# Finding the biaxial strain in the (001) plane that gives GeO2 (C2/c) a wanted density

Question: at what biaxial strain in the (001) plane is the density of GeO2 (C2/c) equal to 3.55 g/cm³, within 0.01 g/cm³? Method: PBE calculations with VASP. The choice is limited to -0.8, 0, +0.8 and +1.6 %, the only settings at which runs can be made.

At 0 %, the first result is 3.50 g/cm³.

Because stretching a crystal usually lowers its density, a value that is too low points to −0.8 %. That run gives 3.54 g/cm³.

That is close enough to 3.55 g/cm³, so we stop.